### Selecting one of the crystals of space group I4/mmm by its Young's modulus

Target: a Young's modulus of 364.67 GPa, within 10.00 GPa, among 13 crystals of space group I4/mmm. Method: PET-MAD-S 1.6 in UPET 0.3.1, one candidate per run.

The following values of volume per atom come from earlier calculations on the candidates.

| candidate | volume per atom (Å³) |
|---|---|
| ZnCd2N2 | 14.402 |
| Sr3Sc2S6 | 25.672 |
| Zr2HfCN2 | 12.263 |
| Cd2PbF6 | 14.315 |
| Cu3Br4F2 | 22.488 |
| Nb2VCN2 | 10.460 |
| Sc2BN3 | 10.758 |
| Ta3Pd2 | 16.729 |
| Al4CuW | 17.585 |
| Ba2ZrO4 | 16.909 |
| Hf5C2N3 | 11.980 |
| Al2InN3 | 9.891 |
| Tl2BC2 | 15.416 |

Among crystals of space group I4/mmm, a larger volume per atom has mostly gone together with a lower Young's modulus in earlier results. The search uses this as a guide.

The first run is for Ta3Pd2 and gives 132.23 GPa. The result lies below the target, which points to a smaller volume per atom. The next candidate is Al2InN3, with 9.891 Å³, and it gives 367.52 GPa. That is within the tolerance, so this is the crystal the search was meant to find.